Band gap of ZrHf3O8 (Pmm2) as a function of strain along [010] under uniaxial stress

The aim is to find the strain along [010] under uniaxial stress at which ZrHf3O8 (Pmm2) has a band gap of 4.38 eV to within 0.01 eV. Each run is a PBE calculation in GPAW. Runs are restricted to 0, +1, +2 and +3 %, with no intermediate settings possible.

A first calculation at 0 % returns 4.42 eV. Too high a value from the first run, made at the outermost setting, leaves one side to search. Running +1 % next yields 4.38 eV. This meets the target within the tolerance, which ends the search.